Using PBE+D3(BJ) in GPAW 26.7.0, the biaxial strain in the (0001) plane is varied until the density of WMoSeS3 (P3m1) lies within 0.020 g/cm³ of 7.133 g/cm³. Only the settings -1.6, -0.8, 0, +0.8 and +1.6 % were available for the runs.

The search begins at 0 %, with a result of 7.040 g/cm³. The value so far is too low. Since stretching a crystal usually lowers its density, the next setting is -1.6 %, which gives 7.231 g/cm³. Linear estimation from the last two runs gives about -0.78 %. At -0.8 %, the closest setting available, the result is 7.135 g/cm³. That result lies close enough to 7.133 g/cm³, so no further run is needed.

The table that follows gives every run in the sequence in which it was carried out.

```
strain (%)  density (g/cm³)
0                     7.040
-1.6                  7.231
-0.8                  7.135
```